This search runs through 11 crystals of space group P4_2/mnm one by one. It stops at a Young's modulus of 338.3 GPa, within 10.0 GPa. All calculations use r2SCAN in the unnamed code. Earlier calculations give the volume per atom of each candidate:

```
candidate  volume per atom (Å³)
SnO2                       12.1
Al2MoO6                     9.6
SiO2                        7.8
In2MoO6                    12.3
ZrO2                       12.9
ZnO                        12.3
Ga2MoO6                    10.3
GeO2                        9.3
CdO                        17.0
TiO2                       10.4
MgO                        12.3
```

Among crystals of space group P4_2/mnm, a larger volume per atom mostly goes with a lower Young's modulus. Earlier results show this. The choice of candidate follows it.

TiO2 is calculated first. It gives 307.1 GPa. The value lies below the target. A candidate with a smaller volume per atom is needed. Al2MoO6, at 9.6 Å³, gives 341.8 GPa. This crystal fits the requirement. No further candidates are needed.